Our question concerns VSe2 (CdI2 type): what pressure brings its mean nearest-neighbour distance to 2.4884 Å, give or take 0.0006 Å? To find out, we run r2SCAN+D3(BJ) calculations in VASP. You are limited to the settings 0, 0.5, 1 and 1.5 GPa, and no runs can be made at values in between.

The first calculation, at 0 GPa, yields 2.4901 Å.

Since the value is too high and pressure usually brings the atoms closer together, there is no need to test settings on the other side. The next run, at 0.5 GPa, produces 2.4869 Å. No available setting meets the target of 2.4884 Å. It lies between the results for the neighbouring settings 0 GPa and 0.5 GPa, yet both miss it by more than the tolerance allows. Of these, 0.5 GPa comes closest with 2.4869 Å, while linear interpolation between them places the target at roughly 0.27 GPa.